At what biaxial strain in the (001) plane does the in-plane stress of CoSe (NiAs type) reach 2.15 GPa, to within 0.40 GPa? We answer this with MACE-MPA-0 calculations in MACE. Since calculations could be done at -2, -1, +1 and +2 % only, the question must be answered among these values.

A first calculation at −2 % yields −4.53 GPa.

Because more stretching needs more tensile stress and the current value is too low, the search moves to +1 %. The result there is 2.24 GPa. This is within the tolerance, so the search ends here.